Using Quantum ESPRESSO with PBEsol, we change the biaxial strain in the (110) plane for Na2S (antifluorite) until its phonon-limited electron mobility at 300 K normal to the strained plane lies within 1.0 cm²/(V s) of 79.9 cm²/(V s). The mobility also draws on other calculations: HSE06 bands from VASP, and GGA electron–phonon couplings from Quantum ESPRESSO. You can run the calculation at -3, -1.5, 0, +1.5 and +3 %, but at no other setting.

Starting point: 0 %, giving 84.6 cm²/(V s). Too high. With a single point the direction is unknown, so we try +1.5 %, which gives 80.0 cm²/(V s). The result is close enough to 79.9 cm²/(V s), and the search ends here.